We want a density of 4.40 g/cm³ for NaMnAs (P4/nmm), within 0.02 g/cm³. The setting to change is the biaxial strain in the (110) plane. All runs are PBEsol calculations in VASP 6.6.1. We can only run the calculation at -2.4, -1.2, 0, +1.2 and +2.4 %. No other settings are available.

We start at 0 %. The result is 4.45 g/cm³. The last run gives a value that is too high. The next setting follows from the fact that stretching a crystal usually lowers its density. It is +2.4 %, and it gives 4.29 g/cm³.

We draw a straight line through the last two results. It meets the target near +0.7 %. We run at +1.2 %, the closest setting, and get 4.37 g/cm³. No setting meets the target. The target of 4.40 g/cm³ lies between the results for 0 % and +1.2 %, which are neighbours. Neither result is within the tolerance. The closest is +1.2 %, with 4.37 g/cm³. A straight line between the two results reaches 4.40 g/cm³ at about +0.7 %.

Each run is shown below, in the order in which it was made.

```
strain (%)  density (g/cm³)
0                      4.45
2.4                    4.29
1.2                    4.37
```